Question: which of the 14 crystals of space group I4/mmm reaches an elastic constant C11 of 247 GPa, within 10 GPa? It is answered by calculating one candidate at a time with SevenNet-l3i5 in SevenNet.

For each candidate, earlier calculations provide the volume per atom:

| candidate | volume per atom (Å³) |
|---|---|
| Al10CuPt4 | 17.26 |
| BaSrAs | 35.78 |
| Co4NiGe10 | 14.85 |
| ThMn2Ge2 | 17.65 |
| BaRuBi2 | 32.47 |
| Hf3C2N | 12.32 |
| Ti3C2N | 10.05 |
| MnNi2 | 10.63 |
| Sc2InN3 | 12.03 |
| CoNi3 | 10.84 |
| ZrW2Si2 | 17.28 |
| Pt2BC2 | 10.93 |
| CeAl2Ir2 | 18.42 |
| NaLi4F5 | 9.65 |

Among crystals of space group I4/mmm, a larger volume per atom has mostly gone with a lower elastic constant C11 in earlier results, so the search uses this as a guide. Starting with Ti3C2N, the result is 478 GPa. Too high. Next is CeAl2Ir2, chosen for its larger volume per atom of 18.42 Å³, and it gives 175 GPa. From the last two results, a linear estimate points to a volume per atom of about 16.43 Å³. Of the remaining crystals, Al10CuPt4, at 17.26 Å³, is nearest. It gives 141 GPa. The rule of thumb fails for Al10CuPt4, whose result moved away from the target. Since volume per atom does not settle it alone, the search goes on. To bring the value up, Pt2BC2 is taken next, since its volume per atom is smaller (10.93 Å³). The result is 243 GPa. That matches the target of 247 GPa, and the search stops after four runs.